I want the biaxial strain in the (001) plane at which Yb2SO (P4/mmm) has a strain normal to the plane of -0.6 %, to within 0.1 %. To find it, I run PBE calculations in VASP. I can only carry out calculations at -2, -1, +1 and +2 % and at no other setting.

I start at -1 %, which gives 0.3 %. With the value too high, I use the fact that a crystal that is stretched in a plane usually gets thinner across it and pick +2 % next. This gives -0.6 %. The result lies within the tolerance, and I end the search.